Task: among 10 crystals that contain strontium, find one with a formation energy of -3.17 eV/atom, within 0.07 eV/atom. The formation energy is calculated one candidate at a time with PBEsol in Quantum ESPRESSO.

The volume per atom of every candidate is known from earlier calculations and listed below.

| candidate | structure | volume per atom (Å³) |
|---|---|---|
| Sr2BBrN2 | R-3m | 21.13 |
| Sr2ZrPbO6 | I4/m | 14.12 |
| Sr2TaBiO6 | Amm2 | 16.56 |
| BaSrZrTiO6 | I-4 | 13.18 |
| SrCa6Si | P4/mmm | 34.66 |
| BaSrTiPbO6 | F-43m | 13.66 |
| Ba3SrCu4O8 | Cm | 15.73 |
| Sr2VAlO6 | P4/mmm | 10.94 |
| Sr2TaInO6 | I4/m | 13.28 |
| KSrZrNbO6 | P4_2/mmc | 13.41 |

In earlier results on crystals that contain strontium, volumes per atom and formation energies mostly rise together: a larger volume per atom, a higher formation energy. That guides the choice.

The first candidate is BaSrZrTiO6. Its formation energy comes out as -3.31 eV/atom. Too low. A crystal with a larger volume per atom comes next: BaSrTiPbO6, at 13.66 Å³. It gives -2.48 eV/atom. Above target, so Sr2TaInO6 is chosen for its smaller volume per atom of 13.28 Å³. It yields -2.78 eV/atom. The search ends without a match. Judging by the results so far and the rule behind the search, the wanted crystal should have a volume per atom between 13.18 Å³ and 13.28 Å³. None of the untried candidates falls in that range. The closest result was that of BaSrZrTiO6, at -3.31 eV/atom.